### Crystals of space group Pm that contain sulfur: screening for a target effective electron mass

The task is to find which of 8 crystals of space group Pm that contain sulfur has an effective electron mass of 0.144 mₑ, within 0.010 mₑ. The effective electron mass is calculated for one candidate at a time with SCAN in VASP. The structures used here are those obtained from a relaxation with r2SCAN. The table below lists the band gap of the candidates, taken from previous calculations.

| candidate | band gap (eV) |
|---|---|
| NaLiH2S2 | 3.807 |
| NaAgH2S2 | 2.022 |
| Zr3Si4SnS2O14 | 2.235 |
| Cd2Ag4GeSnS8 | 0.805 |
| NaAuH2S2 | 1.314 |
| Mg4TeS3 | 2.613 |
| NaCuH2S2 | 1.910 |
| ZrSi4Sn3S2O14 | 1.788 |

Previous results for crystals of space group Pm that contain sulfur point to a common tendency, namely that a larger band gap mostly accompanies a larger effective electron mass. This informs the choice.

The first calculation, for ZrSi4Sn3S2O14, yielded 0.407 mₑ. The result exceeds the target. The next candidate is therefore Cd2Ag4GeSnS8, whose band gap is smaller at 0.805 eV. Its result was 0.142 mₑ. The result matches the target of 0.144 mₑ, so this is the crystal that was looked for. The search took two runs.